This search looks for an ionisation energy of 5.342 eV, within 0.100 eV, among 8 films with (110) faces, calculating one candidate at a time with optB88-vdW in SIESTA. Before these calculations, all structures had been relaxed with PBEsol.

The band gap of every candidate is known from earlier calculations:

```
candidate        crystal structure                   film  band gap (eV)
Sc3Al2N5(110)               I4/mmm                  4.3 Å           1.31
ZnSnSb2(110)                 I-42d                  4.4 Å           0.53
SiO2(110)                        –  9 Å, O at the surface           3.56
Ca2Ti2MnO8(110)               C2/m                  5.2 Å           1.62
TaGaO4(110)               I4_1/amd                  9.1 Å           3.36
InN(110)               zinc blende                  5.3 Å           0.61
MgCdTe2(110)                 I-42d                  9.1 Å           2.15
Ta2O5(110)                    Cmmm                  7.4 Å           2.65
```

The choice draws on earlier results for films with (110) faces: there, a larger band gap usually comes with a higher ionisation energy.

The first run, on Sc3Al2N5(110), yields 3.589 eV.

Since the result lies below the target, Ta2O5(110) comes next, with a larger band gap of 2.65 eV. Its value is 6.609 eV.

Linear estimate: a band gap of about 2.09 eV. Nearest remaining candidate: MgCdTe2(110), at 2.15 eV, giving 5.736 eV.

By a linear estimate from the last two results, the target lies near a band gap of 1.92 eV. The closest candidate left is Ca2Ti2MnO8(110) (1.62 eV), which yields 5.403 eV.

Ca2Ti2MnO8(110) meets the target with 5.403 eV, after four runs.